Setting thickness of a film with (11-20) faces to reach a chosen band gap in Li5NCl2 (R-3m)

This brief records a search for the thickness of a film with (11-20) faces that brings the band gap of Li5NCl2 (R-3m) to 1.472 eV, to within 0.030 eV, using r2SCAN as implemented in VASP. Only the settings 3.6, 5.4, 7.2 and 9 Å are accessible to the calculations.

The run at 5.4 Å returns 1.996 eV.

This is too high. As a single run does not show which direction to take, a second run is made at 3.6 Å. It gives 1.486 eV.

This lies within the tolerance, and the search ends here.